The aim is to find the biaxial strain in the (0001) plane at which Ti8Al4CN3 (P-3m1) has a strain normal to the plane of −1.2 % to within 0.1 %. Each run is a PBEsol calculation in VASP 6.6.1. No settings other than -2, -1, +1 and +2 % can be run.

The first run, at −2 %, gives 1.2 %. The search moves to −1 %, because the value is too high and a crystal that is stretched in a plane usually gets thinner across it. The result there is 0.6 %.

A straight line through the last two runs reaches the target at about +2.0 %. The nearest available setting is +2 %, which gives −1.2 %. That matches the target of −1.2 % within the tolerance, and the search stops here.